The volume per atom of AlN (zinc blende) as a function of biaxial strain in the (001) plane, and where it meets the target

The question is at which biaxial strain in the (001) plane the volume per atom of AlN (zinc blende) reaches 10.744 Å³, to within 0.020 Å³. We answer it by calculation with PBE in the unnamed plane-wave code. It is worth stating the constraint explicitly: the only settings available for runs are -1.6, -0.8, 0, +0.8 and +1.6 %.

The first calculation is done at +1.6 %. It gives 10.815 Å³. The value so far is too high. Since stretching a crystal usually gives it more volume, the next setting should lie on the side this indicates, and so we take 0 %, which gives 10.665 Å³. From a linear estimate based on the last two runs, the target should lie near +0.84 %. The run at +0.8 %, as close as the settings allow, gives 10.743 Å³. This result is within the tolerance, so the search is finished.